### Finding the thickness of a film with (100) faces that gives HfTiN (Cmmm) a chosen density of states near the Fermi level

The aim is to find the thickness of a film with (100) faces for which HfTiN (Cmmm) has a density of states near the Fermi level of 0.708 states/eV per atom, with a tolerance of 0.008 states/eV per atom. Each run is a calculation with PBEsol in GPAW. Results can be looked up for the settings 3.5, 7, 10.4 and 13.9 Å, but not for any intermediate setting.

Starting at 10.4 Å, we obtain 0.667 states/eV per atom.

Too low. Since one point says nothing about the direction, we make a second run at 7 Å, which gives 0.711 states/eV per atom. That is close enough to the target of 0.708 states/eV per atom, and the search ends after two runs.